We want to find, among 11 crystals of two elements, a crystal with a shear modulus of 90.0 GPa, allowing 2.0 GPa either way. The shear modulus is calculated for one candidate after another with r2SCAN in VASP. From earlier calculations, we already know the mean nearest-neighbour distance of each candidate. They are listed here.

\begin{tabular}{lrr}
\hline
candidate & structure & mean nearest-neighbour distance (Å) \\
\hline
WO3 & P4/nmm & 1.8291 \\
ThIr2 & cubic Laves & 2.8734 \\
FeCo3 & Cu3Au type & 2.5004 \\
CoAs & Pnma & 2.2809 \\
HfS2 & Fd-3m & 2.5427 \\
MnIn2 & P4/mmm & 2.8165 \\
SrPd2 & cubic Laves & 2.9419 \\
SnSe & rock salt & 3.0078 \\
TaPd & P4/mmm & 2.8010 \\
Fe3As & Cu3Au type & 2.6206 \\
ThPb2 & P4/nmm & 3.2440 \\
\hline
\end{tabular}

A useful pattern from earlier results: among crystals of two elements, a larger mean nearest-neighbour distance mostly comes with a lower shear modulus. We will use this as a guide. We start with ThIr2. The calculation gives 80.4 GPa. Since the value falls short, we look for a smaller mean nearest-neighbour distance. MnIn2 has 2.8165 Å, and its result is 31.7 GPa. With MnIn2, the search moved away from the target despite the rule of thumb. The mean nearest-neighbour distance does not decide everything, and we continue. To bring the value up toward the target, we try WO3, with a smaller mean nearest-neighbour distance of 1.8291 Å. The result is 98.7 GPa. Too high. The next candidate should have a larger mean nearest-neighbour distance, so we take CoAs, at 2.2809 Å, and get 90.9 GPa. This is within the tolerance of the target, so this crystal is the one we were looking for.